The transverse speed of sound of 15 crystals that contain tin is to be calculated with PBEsol in VASP, one candidate at a time, until one meets 2.1 km/s within 0.2 km/s. The volume per atom of each candidate is known from earlier calculations and is listed in the following table.

```
candidate           structure  volume per atom (Å³)
LiMgPdSn                F-43m                  16.6
KSnSb                  P6_3mc                  35.9
Si3SnO8                  Cmmm                   8.9
Si7SnC8                    Pm                  11.0
Sn2Pb3Se3S2               R3m                  26.4
TiGe2SnO8                Cmmm                  10.4
TiSnO3       cubic perovskite                  11.9
SnPb2Se2S                I4mm                  26.8
RbSn2AsBr2              P-6m2                  31.2
Si5GeSn2                P-42m                  23.6
Mg2HfSnO6                  R3                  11.4
CdAuSn2                 P-3m1                  24.5
ZrCo2Sn               Heusler                  14.9
ZrSi2SnO8               I-4m2                  10.8
ZrFe2Sn               Heusler                  14.6
```

Earlier results for crystals that contain tin show that those with a larger volume per atom mostly have a lower transverse speed of sound, and this guided the choice of candidates. The search starts with ZrFe2Sn, for which the transverse speed of sound is 3.4 km/s. The value exceeds the target, so the next candidate has a larger volume per atom. This is Si5GeSn2, with 23.6 Å³, and it gives 3.4 km/s. The result is above the target, so RbSn2AsBr2, with a larger volume per atom of 31.2 Å³, is calculated next and gives 1.6 km/s. Following a linear estimate of about 29.1 Å³ for the volume per atom, we choose SnPb2Se2S, the closest remaining candidate at 26.8 Å³, and obtain 2.0 km/s. This is the crystal that was sought, and the search ends here.